For Mg3Sb2 (P-3m1), the share of Sb replaced by As is sought at which the mean nearest-neighbour distance equals 2.698 Å to within 0.004 Å. The calculations employ PBE and were run in VASP. The runs are restricted to 0, 25, 50, 75 and 100 %, and no other settings are available.

The initial run was made at 0 % and produced 2.901 Å. The first run used the setting at one end of the range, and its value came out too high. That leaves only the settings on one side, so 50 % is tried next. It gives 2.738 Å.

The direction of the last step was correct, but its size was not sufficient. Proceeding further to 75 % gave 2.696 Å. The result is within the tolerance, so no further runs are required.